Biaxial strain in the (001) plane and the mean nearest-neighbour distance of CsPbCl3 (cubic perovskite)

This section determines the biaxial strain in the (001) plane at which CsPbCl3 (cubic perovskite) has a mean nearest-neighbour distance of 2.965 Å, within 0.003 Å, using PBEsol in GPAW. For this search, the permitted settings are -3, -2, -1 and 0 % and no others.

At 0 %, the first run gives 3.034 Å. So far the value is too high. Since stretching a crystal usually moves its atoms apart, the next setting lies on the side that corrects this, and −1 % gives 3.011 Å. From a linear estimate through the last two runs, the target lies at about −3.0 %. The closest setting, −3 %, gives 2.965 Å. With this, the search is complete after three runs.

All runs described above are listed below in the order in which they were made.

```json
[
  {"strain (%)": 0, "mean nearest-neighbour distance (Å)": 3.034},
  {"strain (%)": -1, "mean nearest-neighbour distance (Å)": 3.011},
  {"strain (%)": -3, "mean nearest-neighbour distance (Å)": 2.965}
]
```